The task: among 11 crystals of space group Cm, find one with a minimum direct gap of 1.406 eV, within 0.050 eV. Each candidate is calculated in turn with LDA in CP2K.

The volume per atom of every candidate is known from earlier calculations. Here they are.

| candidate | volume per atom (Å³) |
|---|---|
| VInN2Cl2 | 17.8 |
| Mg5CdO6 | 12.4 |
| In3AsP2 | 25.8 |
| MgCd3Te4 | 33.5 |
| ScGaIn2N4 | 13.8 |
| Sn2SeS3 | 22.4 |
| ScAl3N4 | 11.0 |
| Al3GaSe6 | 21.4 |
| Al2GaInSb4 | 29.5 |
| YAl2Ga2InP6 | 22.1 |
| AlGa3P4 | 19.8 |

A rule from earlier results applies to crystals of space group Cm. Those with a larger volume per atom mostly have a smaller minimum direct gap. So the volume per atom guides the choice. The search begins with Sn2SeS3. It gives 0.973 eV. Below target, so the search turns to a smaller volume per atom. AlGa3P4 has 19.8 Å³ and gives 1.377 eV. It meets the tolerance. This crystal is the answer, found after two runs.